The question is at which thickness of a film with (111) faces the band gap of Cu2O (Pn-3m) reaches 0.899 eV, within 0.010 eV. Calculations with PBEsol+U in VASP 6.6.1 are used to answer it. Structural relaxation was carried out separately, with r2SCAN, before the present calculations. The accessible settings are limited to 4.9, 7.3, 9.8 and 12.2 Å, and the answer is therefore confined to these values.

Starting at 4.9 Å, the calculation yielded 1.113 eV.
Because the first run was made at the extreme setting and its result was too high, the search can proceed in one direction only. The run at 7.3 Å followed and gave 0.984 eV.
The direction was correct but the step too small. Continuing to 9.8 Å gave 0.896 eV.
This result falls within the accepted tolerance around the target of 0.899 eV. No further setting was tested.